### Search among crystals that contain boron for a given maximum atomic spin moment

Sought: which of 12 crystals that contain boron has a maximum atomic spin moment of 1.430 μB, within 0.050 μB. The maximum atomic spin moment is calculated with LDA in VASP 6.6.1, one candidate at a time. The geometries used here come from an earlier relaxation with PBEsol.

Values of density of states near the Fermi level from earlier calculations are given for each candidate in the table below.

<table>
<tr><th>candidate</th><th>DOS within 0.2 eV of the Fermi level (states/eV per atom)</th></tr>
<tr><td>MnB (Pnma)</td><td>0.796</td></tr>
<tr><td>FeB (Cmcm)</td><td>0.861</td></tr>
<tr><td>TiBO3 (R-3c)</td><td>0.662</td></tr>
<tr><td>VBO3 (R-3c)</td><td>0.447</td></tr>
<tr><td>MnB (Cmcm)</td><td>0.843</td></tr>
<tr><td>ScFeBC (P4mm)</td><td>0.673</td></tr>
<tr><td>CrNiB8 (C2/m)</td><td>0.455</td></tr>
<tr><td>MnCrB7C (Pm)</td><td>0.321</td></tr>
<tr><td>MnCrB8 (C2/m)</td><td>0.223</td></tr>
<tr><td>MnFeB8 (P2/m)</td><td>0.213</td></tr>
<tr><td>Fe2B (I4/mcm)</td><td>0.997</td></tr>
<tr><td>FeB (Pnma)</td><td>0.832</td></tr>
</table>

Previous results for crystals that contain boron indicate that a higher density of states near the Fermi level mostly comes with a larger maximum atomic spin moment. Candidates were chosen with this in mind. First candidate: FeB (Pnma). Result: 1.112 μB. The value lies below the target. A higher density of states near the Fermi level is therefore sought, and Fe2B, at 0.997 states/eV per atom, gives 1.431 μB. This crystal meets the target. The search was completed in two runs.